The task: find the biaxial strain in the (0001) plane at which Mo4Te3Se4S (P3m1) has a maximum zone-centre phonon frequency without LO shift of 398 cm⁻¹, within 1 cm⁻¹. We calculate with r2SCAN+rVV10 in the unnamed plane-wave code. Here the calculation accepts only a few settings, namely 0, +1, +2 and +3 %.

We start with 0 % and obtain 410 cm⁻¹.

Our first choice is the setting at one end of the range, and the result is too high. Only one side is left to search. We continue with +1 %, which gives 404 cm⁻¹.

We fit a straight line to the last two runs and read off about +2.0 %. The run at +2 %, nearest to that, gives 397 cm⁻¹.

The result matches 398 cm⁻¹ within the tolerance, which ends the search.

Here are all the runs from this section, in the order we carried them out.

| strain (%) | max. phonon at Γ, no LO shift (cm⁻¹) |
|---|---|
| 0 | 410 |
| 1 | 404 |
| 2 | 397 |